For 13 crystals that contain cadmium I look for an effective electron mass of 1.052 mₑ, allowing 0.040 mₑ. The effective electron mass is calculated in VASP with r2SCAN, one candidate after another. The structures used here had been relaxed beforehand with PBEsol, not with the method of the calculations themselves. The following table collects the band gaps of the candidates, taken from earlier calculations.

<table>
<tr><th>candidate</th><th>band gap (eV)</th></tr>
<tr><td>Cd2Si2Sb3P (C2)</td><td>0.8</td></tr>
<tr><td>MgCd4O5 (I-4m2)</td><td>0.5</td></tr>
<tr><td>Mg2CdC3N6 (C2/m)</td><td>3.4</td></tr>
<tr><td>MgCdO2 (P3m1)</td><td>1.2</td></tr>
<tr><td>Li2CdSiO4 (C2/m)</td><td>2.9</td></tr>
<tr><td>MgCd3Se2S2 (Amm2)</td><td>1.7</td></tr>
<tr><td>Cd2Pb3SeS4 (R3m)</td><td>0.9</td></tr>
<tr><td>MgZn2CdO4 (Amm2)</td><td>1.1</td></tr>
<tr><td>CdPbTeSO6 (Pm)</td><td>2.7</td></tr>
<tr><td>MgCd2Se3 (P3m1)</td><td>1.6</td></tr>
<tr><td>Mg2ZnCdS4 (P3m1)</td><td>2.5</td></tr>
<tr><td>MgCdTe2 (P-4m2)</td><td>2.1</td></tr>
<tr><td>CaMg2CdS4 (Cm)</td><td>3.1</td></tr>
</table>

Earlier results for crystals that contain cadmium show that those with a larger band gap mostly have a larger effective electron mass, and I use this to guide the choice.

A first calculation, for MgCdTe2, gives an effective electron mass of 0.157 mₑ.

That is too low, so I turn to a crystal with a larger band gap: CaMg2CdS4, whose band gap is 3.1 eV. It gives 0.278 mₑ.

Too low. I therefore pick Mg2CdC3N6, whose band gap is larger at 3.4 eV, and obtain 1.042 mₑ.

This crystal fits 1.052 mₑ, and it ends the search after three runs.